# Setting strain along [111] under uniaxial stress to reach a chosen density in InAg3 (Cu3Au type)

For InAg3 (Cu3Au type), the question is which strain along [111] under uniaxial stress yields a density of 9.852 g/cm³, within 0.008 g/cm³. The answer is sought through r2SCAN calculations performed with VASP 6.6.1. Only the settings 0, +1.2, +2.4 and +3.6 % are accessible to the calculations.

The first run, at 0 %, gives 9.916 g/cm³. At this stage the result is too high. It is known that stretching a crystal usually lowers its density. The search therefore moves to +2.4 %, where the value is 9.802 g/cm³.

A straight line through the last two runs reaches the target at about +1.3 %. The nearest available setting, +1.2 %, gives 9.857 g/cm³. The value is sufficiently close to the target of 9.852 g/cm³, and the search is complete after three runs.